This search looks for the pressure that gives CO2 (Pnma) a density of 1.88 g/cm³, within 0.02 g/cm³. All runs use rev-vdW-DF2 in CP2K. The available settings are 0, 1, 2, 3 and 4 GPa, and no others can be run.

Starting at 0 GPa, we get 1.66 g/cm³. Given that pressure raises the density, and with the last value too low, the search moves on to 1 GPa. That run gives 1.81 g/cm³.

We are closer but not yet there, so the next run goes further, to 2 GPa. It gives 1.93 g/cm³. The search ends without a match. The target of 1.88 g/cm³ lies between the results for 1 GPa and 2 GPa, which are neighbouring settings, but neither result is within the tolerance. The closest is 2 GPa with 1.93 g/cm³. A straight line between the two results would reach the target at about 1.6 GPa.